The task is to find the biaxial strain in the (001) plane at which the volume per atom of IrSn4 (Ccce) reaches 23.682 Å³, to within 0.040 Å³. Calculations with r2SCAN in VASP are used to answer it. Only the settings -1.5, -0.75, 0, +0.75 and +1.5 % are available for calculation.

Starting at 0 %, the value obtained is 23.236 Å³. It is known that stretching a crystal usually gives it more volume. As the present value is too low, the next run uses +0.75 %, which returns 23.471 Å³.

A straight line through the last two runs reaches the target at about +1.42 %. The nearest available setting is +1.5 %, which gives 23.692 Å³. This is within tolerance of the target, so the search ends after three runs.

The runs described above are listed below in the order in which they were carried out.

| strain (%) | volume per atom (Å³) |
|---|---|
| 0 | 23.236 |
| 0.75 | 23.471 |
| 1.5 | 23.692 |